# GeBi2Sb2Te7 (P-3m1) and strain along [11-20] under uniaxial stress: a step-by-step search for a wanted mean nearest-neighbour distance

This search asks which strain along [11-20] under uniaxial stress gives GeBi2Sb2Te7 (P-3m1) a mean nearest-neighbour distance of 3.0075 Å, with a tolerance of 0.0007 Å. The answer comes from a series of calculations with LDA in CP2K. Only -2.25, -1.5, -0.75 and 0 % are available as settings for the runs, and any answer must be chosen from among them.

We begin with a first run at 0 %, which gives 3.0223 Å. Because the current value is too high, we need to push it the other way. Here a basic physical fact helps: stretching a crystal usually moves its atoms apart. Following it, we choose -0.75 % and obtain 3.0173 Å. From a linear estimate based on the latest two runs, the target should be reached at about -2.22 %. We choose -2.25 % as the nearest setting and obtain 3.0075 Å. The result lies within the tolerance, which means the search is finished. Reaching 3.0075 Å took three runs.